### Searching crystals that contain indium for a given effective hole mass

The question now is which of 8 crystals that contain indium has an effective hole mass of 1.25 mₑ, to within 0.03 mₑ. I calculate the effective hole mass with BLYP in SIESTA 5.4.2, one candidate at a time. Before these calculations, the structures had been relaxed with another method, namely PBEsol.

Earlier calculations give me the band gap for each candidate, as follows.

```
candidate          band gap (eV)
Y2GaInO6 (P-6m2)            2.38
Sc2GaInO6 (P-6m2)           2.44
AlInBN3 (P3m1)              0.52
GaInBi2O6 (P-6m2)           1.43
ScAlInN3 (P3m1)             1.30
YSc3In3N7 (R3m)             0.89
Sc3Ga2InN6 (Cm)             1.38
Ga3InAs2P2 (Pmm2)           0.66
```

Among crystals that contain indium, a larger band gap has mostly gone with a larger effective hole mass in earlier results, so I let that steer the search.

To begin, I calculate Ga3InAs2P2 and obtain an effective hole mass of 0.12 mₑ. Since the value lies below the target, I choose a crystal with a larger band gap. This is Sc2GaInO6 (2.44 eV), which gives 1.24 mₑ. That is within the tolerance, so this is the crystal I was looking for.